Matching a target density within crystals that contain oxygen

Which of 15 crystals that contain oxygen comes to a density of 9.23 g/cm³, give or take 0.20 g/cm³? To find out, r2SCAN calculations in the unnamed plane-wave code are run for one candidate at a time. For each candidate, the table gives the mean atomic mass, which is known in advance.

\begin{tabular}{lrr}
\hline
candidate & structure & mean atomic mass (u) \\
\hline
NdAgO2 & I4\_1/amd & 71 \\
AlGaCO & R3m & 31 \\
TaNb2AsO10 & Amm2 & 43 \\
InBiO3 & R3c & 74 \\
ScTaPb2O6 & P2\_1/c & 74 \\
Zr2GeSnO8 & I-42m & 42 \\
MgHg7O8 & P3m1 & 97 \\
GeO & rock salt & 44 \\
YSc2AlSi4O14 & C2 & 25 \\
ZrHf2TiO8 & C222 & 52 \\
Sr2GaSbO6 & I4/m & 46 \\
ScPO4 & I4\_1/amd & 23 \\
TiVP4O14 & P1 & 22 \\
ZrO2 & P4\_2/mnm & 41 \\
Ba3CaNb2O9 & P-3m1 & 52 \\
\hline
\end{tabular}

Earlier results for crystals that contain oxygen show that those with a higher mean atomic mass mostly have a higher density, and this guides the choice of candidates.

1. The search opens with TaNb2AsO10, for which the result is 4.50 g/cm³.
2. The value is too low, which points to a higher mean atomic mass. The next choice, MgHg7O8 at 97 u, yields 9.68 g/cm³.
3. To bring the result down, a crystal with a lower mean atomic mass is needed, and ScTaPb2O6, with a mean atomic mass of 74 u, gives 9.16 g/cm³.

This meets the target of 9.23 g/cm³ within the tolerance, so this crystal is the match, after three runs.